## Searching films with (110) faces for a target ionisation energy

Among 8 films with (110) faces, which one has an ionisation energy of 4.94 eV, within 0.03 eV? We calculate the ionisation energy one candidate at a time with PBE+D4 in CP2K 2026.2. The starting point is a set of structures relaxed with PBEsol, a different method from the one behind these results.

Here is the band gap for each candidate, taken from earlier calculations:

```
candidate	crystal structure	film	band gap (eV)
AlSb(110)	zinc blende	8.7 Å	0.73
NaCl(110)	rock salt	21.8 Å	4.36
GaP(110)	zinc blende	3.8 Å	1.82
GaB2As3(110)	Cmc2_1	16.1 Å	0.80
InAs(110)	zinc blende	6.5 Å	0.40
AlCuTe2(110)	I-42d	4.2 Å	1.78
InP(110)	zinc blende	18.7 Å	1.00
ZnCdTe2(110)	I-42d	8.9 Å	1.72
```

Among earlier results for films with (110) faces, those with a larger band gap mostly have a higher ionisation energy, so that is what guides the choice here.

First up is InP(110), which gives 5.29 eV. We're above the target, so we pick AlSb(110), whose band gap of 0.73 eV is smaller. That gives 4.96 eV. That settles it: this crystal is the one we were looking for.